Finding the pressure that gives Pb5Te2SeS2 (I4mm) a chosen lattice parameter c

The aim is to find the pressure at which Pb5Te2SeS2 (I4mm) has a lattice parameter c of 31.330 Å, within 0.040 Å. The runs were made with r2SCAN in VASP 6.6.1. Calculations can be run only at the settings 0, 0.5, 1, 1.5 and 2 GPa, so the answer has to be taken from among these values.

A first run is made at 0 GPa. It gives 31.968 Å. Here the value is too high, and pressure usually shortens the lattice parameters. This points to 1 GPa as the next setting, which yields 31.520 Å.

The last two results, joined by a straight line, reach the target at about 1.42 GPa. A run at 1.5 GPa, the nearest setting, gives 31.326 Å. The result lies within the tolerance, and the search stops here.